### Using strain along [100] under uniaxial stress to adjust the volume per atom of BaSrGa8 (C2/m)

For BaSrGa8 (C2/m), the volume per atom depends on the strain along [100] under uniaxial stress. We look for the setting that gives 21.34 Å³, within 0.02 Å³, using PET-MAD-S 1.6 in UPET. Runs can only be made at -2, -1, 0, +1 and +2 %.

At 0 %, the starting point, the value comes out as 21.56 Å³.

Here the result is too high. Since stretching a crystal usually gives it more volume, we can tell where to look rather than guess. The next run uses -2 %, and it yields 21.35 Å³. That value is near enough to the target, so we stop after two runs.